I looked for a crystal among 10 crystals of space group Pm-3m with a volume per atom of 30.811 Å³, give or take 0.800 Å³. Each candidate was calculated in turn with PET-OMat-S in UPET. For each candidate the mean atomic mass is already known and given here.

```
candidate    mean atomic mass (u)
Hf3VN4                       80.3
Cr4C3N                       32.3
GaFe3N                       50.3
MgNi3C                       42.5
CaB6                         15.0
Mg3TeC                       42.5
Al8Fe4CoNi3                  42.1
La4BiSb3                    141.2
Sr4SeS3                      65.7
Ge4SeS3                      58.2
```

I chose the next candidate using a trend from earlier results for crystals of space group Pm-3m: where the mean atomic mass is higher, the volume per atom is mostly larger as well.

The search starts at CaB6, whose volume per atom is 10.176 Å³.

Below the target, so I went to a higher mean atomic mass. Hf3VN4 (80.3 u) gives 11.175 Å³.

To bring the value up I chose La4BiSb3, with a higher mean atomic mass (141.2 u). It gives 35.583 Å³.

After three runs, the search ends without a match. Going by the results so far and the rule I used to pick candidates, the crystal I am after should have a mean atomic mass between 80.3 u and 141.2 u, but none of the untried candidates falls in that range. The closest I got was La4BiSb3, at 35.583 Å³.